The task is to find, among 13 crystals that contain selenium, a crystal with an effective electron mass of 0.18 mₑ, within 0.02 mₑ. Candidates are calculated one at a time with GLLB-SC in GPAW 26.7.0. Prior to these calculations, the structures were relaxed with PBEsol.

Values of minimum direct gap for all candidates are available from previous calculations:

| candidate | minimum direct gap (eV) |
|---|---|
| Cd2HgSeS2 (I-4m2) | 1.18 |
| Zn5Te4Se (I-4) | 2.07 |
| Mg3Te2Se (Imm2) | 4.21 |
| Cd3PbTe2Se2 (Cm) | 2.00 |
| BeCd3Se2S2 (P3m1) | 2.01 |
| Be3CdSeS3 (P3m1) | 3.64 |
| LiBiTeSe (Pmn2_1) | 1.80 |
| Ba3Te2Se (P-6m2) | 3.80 |
| Zn2BeSeS2 (Imm2) | 4.26 |
| Cd5Te4Se (I-4) | 1.40 |
| Ge3SnSe8 (P-4) | 2.48 |
| BaTeSe (Cc) | 1.18 |
| ZnCd3Se3S (Cm) | 1.58 |

As a guide, earlier data on crystals that contain selenium show that the effective electron mass is mostly larger for those whose minimum direct gap is larger. For BaTeSe, the first candidate, the effective electron mass comes out as 0.15 mₑ. The result is too low. The next candidate, Cd5Te4Se, has a larger minimum direct gap (1.40 eV) and gives 0.09 mₑ. For Cd5Te4Se, the result departed from the target, in contrast to the expected trend. This shows that the minimum direct gap alone does not decide the result. The search continues. Since the value falls short of the target, a crystal with a larger minimum direct gap is chosen next. This is BeCd3Se2S2, at 2.01 eV, which gives 0.17 mₑ. The search ends here, since this crystal meets the target within the tolerance.